Calculations with WC in SIESTA 5.4.2 were used to determine at which biaxial strain in the (001) plane the volume per atom of BaS (rock salt) comes to 32.656 Å³, within 0.050 Å³. Runs are available at 0, +0.5, +1 and +1.5 % and at no other settings, which means the setting in question can only be one of these.

The initial run is made at 0 % and gives 32.014 Å³.

It is known that stretching a crystal usually gives it more volume. With the current value too low, this pointed the search toward +1 %, and the run there gave 32.552 Å³.

The result moved toward the target without reaching it, so the search goes on to +1.5 %, where the value is 32.823 Å³.

Although 32.656 Å³ falls between the results of the adjacent settings +1 % and +1.5 %, neither lies within the tolerance, so the search ends without a match. The best available setting is +1 %, giving 32.552 Å³, and interpolating linearly between the two results gives about +1.19 %.